The question is at which pressure the lattice parameter a of Al2O3 (R-3c) reaches 4.7797 Å, within 0.0020 Å. Calculations with PBEsol in Quantum ESPRESSO 7.5 are used to answer it. Calculations could be carried out only at the following settings: 0, 2, 4 and 6 GPa.

The initial run at 4 GPa returned 4.7555 Å. Since the value so far is too low and pressure usually shortens the lattice parameters, the search continued with 2 GPa. This run gave 4.7675 Å. A linear estimate from the last two results places the target near 0.0 GPa. The run at 0 GPa, the closest setting available, gave 4.7799 Å. The target is thus met within the tolerance, and the search concludes.